# A survey of films that contain carbon for a chosen maximum atomic spin moment

Which of 8 films that contain carbon has a maximum atomic spin moment of 2.724 μB, within 0.100 μB? The maximum atomic spin moment is determined for one candidate at a time with VASP using PBE.

Earlier calculations provide the density of states near the Fermi level for every candidate, as summarised below.

| candidate | crystal structure | film | DOS within 0.2 eV of the Fermi level (states/eV per atom) |
|---|---|---|---|
| Hf3V2W5C5(11-20) | – | 8 Å, V at the surface | 0.7 |
| SrCo2SeC(100) | I4mm | 5.4 Å | 0.6 |
| Fe3C(100) | Pnma | 12.5 Å | 0.8 |
| VSi3C4(11-20) | P3m1 | 4.7 Å | 0.3 |
| TiWCN(11-20) | P3m1 | 8.7 Å | 0.6 |
| Fe7Ru2C3(100) | – | 8 Å, Ru at the surface | 0.9 |
| Cr2CN(0001) | P-3m1 | 8.1 Å | 0.7 |
| TiTa3NbC5(100) | – | 9 Å, Ti at the surface | 0.4 |

Among films that contain carbon, earlier results indicate that a higher density of states near the Fermi level mostly goes together with a larger maximum atomic spin moment, which served as a guide in selecting the next candidate. The search starts with Cr2CN(0001), for which the calculation gives 0.000 μB. Since the target is undershot, the next candidate is Fe7Ru2C3(100), whose density of states near the Fermi level is higher at 0.9 states/eV per atom, and it returns 2.757 μB. This crystal is therefore the one that was sought, and the search ended there.